The task here is to find the biaxial strain in the (001) plane at which the band gap of LaInCu2O4 (C2/m) comes to 0.943 eV, within 0.010 eV. We answer it by calculation with PBE in the unnamed code. For this question the available settings are -2, -1, 0, +1 and +2 %, and the answer must be drawn from among them.

At 0 %, the starting point, the result is 1.080 eV. That lies above the target, but from one point we cannot yet tell the direction. A second run at +1 % gives 1.024 eV. A straight line through the last two runs reaches the target at about +2.4 %. The nearest setting available is +2 %, which gives 0.945 eV. That is within the tolerance, and the search stops here.